Screening of films with (010) faces for a chosen surface energy

Among 12 films with (010) faces, one with a surface energy of 0.75 J/m² is sought. The tolerance is 0.06 J/m². Calculations use MACE-MPA-0+D3(BJ) in MACE 0.3.16 and cover one candidate per run.

The following table gives the mean nearest-neighbour distance of the candidates. These values come from earlier calculations.

| candidate | crystal structure | film | mean nearest-neighbour distance (Å) |
|---|---|---|---|
| Ga3In2As5(010) | Cm | 8.2 Å | 2.493 |
| HfSnO4(010) | Cmmm | 10.2 Å | 2.028 |
| MgZn2O3(010) | Imm2 | 14.5 Å | 1.954 |
| Ag2O3(010) | Fdd2 | 12.8 Å | 2.018 |
| Ge2N2O(010) | Cmc2_1 | 5.8 Å | 1.769 |
| LaSbO4(010) | Pbcn | 19.4 Å | 2.044 |
| RbKCu2O4(010) | Amm2 | 11.7 Å | 2.053 |
| Ga5AsP4(010) | Cm | 7.9 Å | 2.346 |
| SiGeN2O(010) | Cc | 5.6 Å | 1.675 |
| Cd4Te2SeS(010) | Cm | 8.8 Å | 2.623 |
| BaPSe3(010) | P2_1/c | 8.1 Å | 2.427 |
| Ga3AlN4(010) | Cm | 4.7 Å | 1.862 |

Earlier results cover films with (010) faces. Within this group, the surface energy is mostly lower when the mean nearest-neighbour distance is larger. This trend guides the next choice. The search starts with Ge2N2O(010). The calculated surface energy is 1.64 J/m². The last result is too high. A crystal with a larger mean nearest-neighbour distance is next. This is Ga5AsP4(010), with a mean nearest-neighbour distance of 2.346 Å. It gives 0.95 J/m². By a straight line through the last two points, the target needs a mean nearest-neighbour distance of about 2.513 Å. Of the remaining crystals, Ga3In2As5(010) is closest with 2.493 Å. It yields 0.71 J/m². This is the crystal looked for. The search concludes.